For CoNi2PdSi8 (Cm), the question is which pressure gives a lattice parameter c of 6.6598 Å within 0.0070 Å. Each run is a PBEsol calculation in SIESTA 5.4.2. Calculations are available only at 0, 1.5, 3 and 6 GPa.

Starting at 1.5 GPa, the run gives 6.6944 Å. The last result is too high. As pressure usually shortens the lattice parameters, the next candidate is 6 GPa, whose run gives 6.6373 Å. Drawing a straight line through the last two runs puts the target near 4.2 GPa. The closest available setting is 3 GPa, which gives 6.6745 Å. Neither 3 GPa nor 6 GPa, two neighbouring settings, gives a result within the tolerance, although the target of 6.6598 Å lies between them. Setting 3 GPa is closer, with 6.6745 Å. The target would be reached at about 4.2 GPa on a straight line between the two.

The runs described above appear in the following table in order of execution.

| pressure (GPa) | c (Å) |
|---|---|
| 1.5 | 6.6944 |
| 6 | 6.6373 |
| 3 | 6.6745 |